### Which share of Pd replaced by Au gives Pd (fcc) the wanted Debye temperature

The aim is to find the share of Pd replaced by Au at which Pd (fcc) has a Debye temperature of 212.14 K, to within 6.00 K. Calculations use PBE in the unnamed code. Only the settings 0, 25, 50, 75 and 100 % can be computed, and the search is restricted to them.

The search begins at 75 %, which gives 151.69 K.

Too low, but a single run does not tell us the direction. At 25 % the result is 247.52 K.

Drawing a straight line through the last two points gives about 43 %. The nearest setting we can use, 50 %, yields 216.27 K.

That meets the target of 212.14 K within the tolerance. The search ends after three runs.